We search for the thickness of a film with (110) faces that brings the work function of CoSi (CsCl type) to 4.938 eV ± 0.006 eV. All runs use PBE in GPAW. Calculations can be done at 5.9, 7.9, 9.8 and 11.8 Å only.

The first run, at 9.8 Å, gives 4.835 eV. This lies below the target. A second setting, 11.8 Å, is tried to find the direction. The result is 4.832 eV. The last step went the wrong way. The next run is at 7.9 Å, on the other side. It gives 4.836 eV. The last step went the right way but not far enough. The next run is at 5.9 Å. It gives 4.942 eV. This is within the tolerance, so the search ends.

The table below lists all runs in the order they were made.

```
thickness (Å),work function (eV)
9.8,4.835
11.8,4.832
7.9,4.836
5.9,4.942
```